## Finding the biaxial strain in the (001) plane that gives Zr2Ni (I4/mcm) a target density

For Zr2Ni (I4/mcm), the density should come to 7.038 g/cm³, within 0.010 g/cm³. Calculations with PBE in Quantum ESPRESSO 7.5 determine the biaxial strain in the (001) plane needed. Calculations are available only at the following settings: 0, +1, +2 and +3 %.

Starting at +1 %, the run gives 7.172 g/cm³.

The value so far is too high. Since stretching a crystal usually lowers its density, the next run moves to +3 %, which gives 7.041 g/cm³. With this value inside the tolerance, no further runs are needed.